Which of 11 crystals of space group R32 has a band gap of 4.570 eV within 0.200 eV? Candidates calculated in turn with r2SCAN using the unnamed plane-wave code.

Known values of mean nearest-neighbour distance from previous calculations, per candidate:

| candidate | mean nearest-neighbour distance (Å) |
|---|---|
| BaLa2TiO6 | 2.10 |
| LaScAl2O6 | 1.96 |
| LaLuIn2O6 | 2.15 |
| InPd5 | 2.78 |
| YScAl2O6 | 1.93 |
| CaHfAl2O6 | 1.93 |
| TaAl5 | 2.74 |
| Ta2WN3 | 2.21 |
| W3P2C | 2.35 |
| BaHfAl2O6 | 1.99 |
| YAlO3 | 2.01 |

The choice of candidates relies on earlier results for crystals of space group R32, in which a larger mean nearest-neighbour distance has mostly come with a smaller band gap.

W3P2C first. Result 0.000 eV.

To bring the result up, CaHfAl2O6 is calculated next, with a smaller mean nearest-neighbour distance of 1.93 Å. It gives 4.562 eV.

This crystal fits. No further candidates checked.